Out of 10 crystals of two elements, we want the one with a phonon-limited resistivity at 300 K of 22.64 μΩ cm, give or take 0.70 μΩ cm. Each candidate gets its own PBEsol run in the unnamed code.

Here is what earlier calculations give for the Drude plasma energy of each candidate.

| candidate | Drude plasma energy (eV) |
|---|---|
| InAu3 (I4/mmm) | 7.6 |
| ZnPt (WC type) | 7.7 |
| CaPd2 (cubic Laves) | 4.1 |
| BaAu5 (P6/mmm) | 5.2 |
| Pt2B (Pnnm) | 5.6 |
| Ni2Si (I4/mmm) | 6.7 |
| InCu2 (P4/nmm) | 9.3 |
| ZrTe (NiAs type) | 2.7 |
| LiAg (WC type) | 7.5 |
| Ta2W (P-3m1) | 7.2 |

Earlier results on crystals of two elements tell us something. Drude plasma energies and phonon-limited resistivities at 300 K mostly move in opposite directions there. A higher Drude plasma energy points to a lower phonon-limited resistivity at 300 K. That guides the search.

Let's begin with InAu3. We get 9.92 μΩ cm.

Too low. So next we want a lower Drude plasma energy. That's BaAu5, at 5.2 eV. It gives 22.55 μΩ cm.

That is close enough to 22.64 μΩ cm. We are done after two runs.